# Target density of CdPbTeSe (R3m) via control of share of Se replaced by S

The question is at which share of Se replaced by S the density of CdPbTeSe (R3m) equals 7.187 g/cm³, to within 0.010 g/cm³. It is answered by PBE calculations carried out in VASP 6.6.1. Runs are available only at the following settings: 0, 33.3, 66.7 and 100 %.

The initial calculation at 33.3 % yields 7.376 g/cm³. The value is too high, and the direction of change is not yet known. A second run at 0 % gives 7.468 g/cm³. Direction wrong. Next run on the opposite side, at 100 %: 7.189 g/cm³. The search is terminated: the tolerance is satisfied after three runs.

Each run described above appears below, ordered by time of execution.

| share replaced (%) | density (g/cm³) |
|---|---|
| 33.3 | 7.376 |
| 0 | 7.468 |
| 100 | 7.189 |